The aim is to find, among 15 crystals that contain lithium, one with an elastic constant C13 of 49.52 GPa, within a tolerance of 3.00 GPa. The calculations use LDA in SIESTA 5.4.2 and are done one candidate at a time. For each candidate, the mean nearest-neighbour distance from earlier calculations is as follows.

```
candidate  structure  mean nearest-neighbour distance (Å)
Li2TaNbO6        R-3                               1.9552
CsLiSe        P4/nmm                               2.9114
Na2Li2SeS        R3m                               2.6534
NaLiSe        P4/nmm                               2.6897
Li4I3Cl         P3m1                               2.5687
LiAgCl2         R-3m                               2.5695
KLiSe         P4/nmm                               2.8049
LiTaO3           R3c                               1.9287
LiAgH2          R-3m                               2.0542
LiInS2          P3m1                               2.3766
NaLi5P2         P3m1                               2.4942
LiYO2       P6_3/mmc                               1.8915
Na3LiO2         R-3m                               1.9425
LiInO2        P4/nmm                               1.9655
NaLiBr2       P4/mmm                               2.8022
```

We rely on a trend seen in earlier results for crystals that contain lithium. Those with a larger mean nearest-neighbour distance mostly have a lower elastic constant C13.

We start with NaLiBr2. Its elastic constant C13 is 12.78 GPa.

Since the value falls short of the target, LiInS2 was taken next because of its smaller mean nearest-neighbour distance of 2.3766 Å. The result is 23.78 GPa.

The value lies below the target. The next candidate, LiAgH2, has a smaller mean nearest-neighbour distance of 2.0542 Å and yields 35.15 GPa.

Too low. Moving to a smaller mean nearest-neighbour distance, the search takes LiYO2, at 1.8915 Å, which returns 50.36 GPa.

The result for LiYO2 is 50.36 GPa, which meets the target of 49.52 GPa after four runs.